To find the biaxial strain in the (001) plane that brings the density of Sr2AsF (P4/mmm) to 4.35 g/cm³ within 0.01 g/cm³, a series of SevenNet-l3i5 calculations was run in SevenNet. Calculations are, however, available only at -3, -2, -1 and 0 %, so the answer must be drawn from these settings alone.

At -3 %, the calculation yields 4.42 g/cm³. Because stretching a crystal usually lowers its density, a value that is too high indicates which side of the range to explore. The next run, at -2 %, yields 4.35 g/cm³. The result lies within the tolerance, so no further runs are needed.